This brief searches 8 crystals that contain bromine for a band gap of 1.6 eV within 0.2 eV. Candidates are calculated one by one with PBE+D3 in Quantum ESPRESSO 7.5. The crystal structures had been relaxed beforehand with PBE+D3(BJ).

The mean atomic mass of each candidate is already known and is listed below.

| candidate | structure | mean atomic mass (u) |
|---|---|---|
| SbBr3 | C2/m | 90 |
| AgAuBr2O8 | R3m | 49 |
| Cd2SbBr | P3m1 | 107 |
| Cd2AsBr | R3m | 95 |
| Mg2BrCl3 | P3m1 | 39 |
| CaHBr | P4/nmm | 40 |
| Zn2BrCl3 | P3m1 | 53 |
| Bi2IBr | Cm | 156 |

Earlier results for crystals that contain bromine show that those with a higher mean atomic mass mostly have a smaller band gap, which guides the choice.

Starting with Mg2BrCl3, the calculated band gap is 4.6 eV. That is too high. The next candidate has a higher mean atomic mass: Cd2SbBr (107 u), which gives 0.0 eV. A straight line through the last two results puts the target at a mean atomic mass of about 83 u. Of those left, SbBr3 comes nearest (90 u) and gives 2.2 eV. Drawing a straight line through the last two points gives a mean atomic mass of roughly 95 u. Nearest among the rest is Cd2AsBr (95 u), yielding 0.0 eV. Search closed without a match. On the results so far and the rule guiding the search, the wanted crystal should have a mean atomic mass between 90 u and 95 u, but none of the untried candidates falls within that range. The nearest result was that of SbBr3, at 2.2 eV.